Among 10 crystals of three elements, one with a density of states near the Fermi level of 0.53 states/eV per atom is sought. The tolerance is 0.01 states/eV per atom. Candidates are calculated one after the other with r2SCAN in GPAW. Relaxation of the structures was done first, with r2SCAN+rVV10. The mean atomic mass of every candidate is already known. It is listed below.

| candidate | mean atomic mass (u) |
|---|---|
| Si2GeC3 (P3m1) | 27.5 |
| CuSn3O4 (P4mm) | 60.5 |
| CuSnO2 (P4mm) | 53.6 |
| SiGe2C (P-6m2) | 46.3 |
| Ge2SnC (P3m1) | 69.0 |
| ReWTe4 (P-6m2) | 146.7 |
| Cd2TeSe (P4/nmm) | 107.8 |
| SiPb2C (P-6m2) | 113.6 |
| SiGeC (P-3m1) | 37.6 |
| SiSn2C (P-6m2) | 69.4 |

The candidates are crystals of three elements. For such crystals of three elements, earlier results link a higher mean atomic mass with a higher density of states near the Fermi level in most cases. The choice relies on this link.

1. The opening candidate is CuSnO2, with a result of 0.28 states/eV per atom.
2. That is too low. The next candidate has a higher mean atomic mass. It is SiPb2C, with a mean atomic mass of 113.6 u. It gives 0.53 states/eV per atom.

That is the crystal looked for. No further candidates are needed.